Tuning the minimum direct gap of Li2PdH4 (I4/mmm) by thickness of a film with (101) faces

We looked for the thickness of a film with (101) faces at which Li2PdH4 (I4/mmm) has a minimum direct gap of 2.465 eV, to within 0.050 eV, using SCAN in VASP 6.6.1. Structure relaxation had been done in advance, with PBE. The possible settings were 3.7, 7.4, 11 and 14.7 Å, and runs were restricted to these.

At 14.7 Å, the first calculation gave 2.109 eV.

After the first run at the end of the range gave too low a value, the only settings left were on one side of it. We ran 7.4 Å next. The result was 2.465 eV.

This was within the tolerance, so the search ended after two runs.